# Searching point defects in crystals that contain silicon for a target maximum gap near the Fermi level

The question is which of 9 point defects in crystals that contain silicon reaches a maximum gap near the Fermi level of 3.0 eV, within 0.1 eV. I compute the candidates one by one with PBEsol in GPAW. The distance to the site's neighbours of each candidate is known from earlier calculations and is listed below.

| candidate | crystal structure | defect | mean distance to neighbours (Å) |
|---|---|---|---|
| Si4PbC5 | I-4 | 5% N | 1.95 |
| Si2Ge3Sn | Imm2 | Sb-doped, cell of 30 atoms | 2.67 |
| Si5Sn | I-4m2 | Sb-doped, cell of 30 atoms | 2.57 |
| Si3N4 | I-43d | 16.7% In | 2.02 |
| Cs2SiF6 | Fm-3m | Ga-doped, cell of 36 atoms | 1.92 |
| Si5Ge2SnC4 | R3 | Sb-doped, cell of 24 atoms | 2.49 |
| Si4Ge | R-3m | B-doped, cell of 30 atoms | 2.10 |
| Si2GeN4 | Imma | C-doped, cell of 28 atoms | 1.94 |
| Si9Ge5 | R3m | Bi-doped, cell of 42 atoms | 2.69 |

I chose candidates with this in mind: among point defects in crystals that contain silicon, earlier results show that the maximum gap near the Fermi level is mostly smaller where the distance to the site's neighbours is larger.

The first candidate is Ga-doped Cs2SiF6, with a maximum gap near the Fermi level of 6.9 eV.

To bring the value down, I pick Sb-doped Si5Ge2SnC4, with a larger distance to the site's neighbours (2.49 Å), and get 0.2 eV.

That is too low, so I take a crystal with a smaller distance to the site's neighbours next: Si3N4 with 16.7% In, with 2.02 Å. It gives 3.0 eV.

So this crystal is the one I was looking for, found after three runs.